## Determination of the strain along [110] under uniaxial stress at which Cr2Al (I4/mmm) attains a specified volume per atom

The strain along [110] under uniaxial stress at which the volume per atom of Cr2Al (I4/mmm) reaches 12.619 Å³, within 0.004 Å³, is sought. It is determined by calculations with CHGNet 0.3.0 in the chgnet package. Only the settings -1, 0, +1 and +2 % can be used for runs.

The first run, at 0 %, gives 12.588 Å³.

The current value being too low, the next setting is taken on the side indicated by the fact that stretching a crystal usually gives it more volume. At +1 %, 12.618 Å³ is found.

The result agrees with the target, 12.619 Å³, to within the tolerance. The search is therefore stopped.